### Locating a target estimated Vickers hardness among crystals that contain phosphorus

Calculations with PET-MAD-S 1.6 in UPET, made for one candidate at a time, are to find which of 12 crystals that contain phosphorus has an estimated Vickers hardness of 9.62 GPa, within 0.30 GPa.

The table below lists the mean nearest-neighbour distance of each candidate, taken from calculations made earlier.

| candidate | structure | mean nearest-neighbour distance (Å) |
|---|---|---|
| Ga5SbAs2P2 | Imm2 | 2.44 |
| AlGa5As3P3 | Pm | 2.40 |
| AlB2PN2 | I-4m2 | 1.78 |
| GaIn2Sb2P | P3m1 | 2.62 |
| Al3GaP4 | Pm | 2.37 |
| InBP2 | P3m1 | 2.13 |
| Ga5AsPN3 | Cm | 2.05 |
| Ga5AsP2N2 | Cm | 2.09 |
| In5As3P2 | R3m | 2.59 |
| AlIn3SbAsP2 | Ima2 | 2.51 |
| AlIn5P6 | P-4m2 | 2.51 |
| Al5InP6 | Pmm2 | 2.38 |

Since earlier results for crystals that contain phosphorus mostly pair a larger mean nearest-neighbour distance with a lower estimated Vickers hardness, the candidates are chosen accordingly. AlB2PN2 is taken first, with a result of 24.20 GPa. Since the value is too high, Ga5SbAs2P2 is chosen next for its larger mean nearest-neighbour distance of 2.44 Å. It yields 6.31 GPa. A straight line through the last two results suggests a mean nearest-neighbour distance near 2.32 Å. Al3GaP4, at 2.37 Å, is the nearest remaining candidate and yields 7.31 GPa. By a linear estimate, a mean nearest-neighbour distance of about 2.21 Å should meet the target. Among the remaining crystals, InBP2 lies nearest with 2.13 Å. Its result is 7.30 GPa. The result for InBP2 moved away from the target, against the rule of thumb, so the mean nearest-neighbour distance is not all that counts. The search goes on. To raise the value, a crystal with a smaller mean nearest-neighbour distance is needed. Ga5AsPN3, with 2.05 Å, gives 10.33 GPa. A linear estimate from the last two results places the target near a mean nearest-neighbour distance of 2.07 Å. The closest remaining candidate is Ga5AsP2N2, at 2.09 Å, which yields 9.56 GPa. This crystal meets the target, and the search ends after six runs.